The aim is to find a crystal among 11 films that contain oxygen whose electron affinity is 1.19 eV, accurate to 0.20 eV. Candidates are run one at a time with PBEsol in CP2K. Structures were not relaxed in these runs but taken from a prior relaxation with r2SCAN.

Earlier calculations give the following band gaps for the candidates.

\begin{tabular}{lrrr}
\hline
candidate & crystal structure & film & band gap (eV) \\
\hline
ScNbO4(001) & P2/c & 10.1 Å & 3.0 \\
GeSnO4(100) & I-4m2 & 5.9 Å & 1.2 \\
LiSbO3(11-20) & R-3 & 10.4 Å & 2.2 \\
LiBO2(010) & P2\_1/c & 8.7 Å & 5.3 \\
LaAlO3(11-20) & R-3c & 8.0 Å & 3.7 \\
Li5AlO4(010) & Pmmn & 6.4 Å & 3.2 \\
Hf2N2O(100) & C2/m & 17.7 Å & 1.9 \\
SiGeO4(001) & P-42\_1m & 5.6 Å & 2.9 \\
KClO3(010) & P2\_1/m & 5.6 Å & 5.6 \\
HfO2(001) & P4\_2/mnm & 4.8 Å & 2.7 \\
TiO2(11-20) & P6\_222 & 9.5 Å & 2.9 \\
\hline
\end{tabular}

Previous results for films that contain oxygen point to a trend: a larger band gap mostly comes with a smaller electron affinity. The search follows this trend.

We start with Li5AlO4(010), which gives 1.70 eV. This is above the target, so we move to a crystal with a larger band gap, namely LaAlO3(11-20) (3.7 eV), which gives 2.52 eV. Against the rule of thumb, LaAlO3(11-20) ends up further from the target. The band gap is therefore only part of the picture, and the search continues. Since the value is too high, a crystal with a larger band gap comes next. That is LiBO2(010), at 5.3 eV, and it yields 1.11 eV. This crystal is the one sought, which ends the search after three runs.